Among 13 crystals that contain palladium, we look for one whose Young's modulus is 155.6 GPa, to within 3.0 GPa. Each candidate is calculated separately with EAM, using LAMMPS.

The table below summarizes the mean nearest-neighbour distance of each candidate, taken from earlier calculations.

| candidate | structure | mean nearest-neighbour distance (Å) |
|---|---|---|
| Pd7PtMo4 | C2 | 2.7699 |
| Fe12PdPt3 | I4/mmm | 2.5654 |
| Ni12PdPt2 | C2/m | 2.4929 |
| Fe3Co8Pd | P2/m | 2.5065 |
| Au3Pd2 | C2/m | 2.8178 |
| Co3Ni2Pd2 | R3m | 2.5429 |
| AgAu3Pd2 | C2/m | 2.8211 |
| FePd2Pt | Pmmm | 2.6506 |
| FeNi2Pd | I4/mmm | 2.5788 |
| MgAuPd6 | P4/mmm | 2.7662 |
| Fe3CoNi7Pd | Pmm2 | 2.5025 |
| Co2Ni2Pd | R-3m | 2.5058 |
| Fe2Co3Pd3 | Fmmm | 2.6212 |

Among crystals that contain palladium, a larger mean nearest-neighbour distance has mostly gone together with a lower Young's modulus in earlier results. This helps us decide which candidate to try next.

The first candidate is Au3Pd2, and its Young's modulus comes out as 97.8 GPa. Since the value is too low, the next candidate should have a smaller mean nearest-neighbour distance. We take Fe2Co3Pd3, with 2.6212 Å, which gives 154.3 GPa. With this, the target of 155.6 GPa is met, and the search among the crystals ends.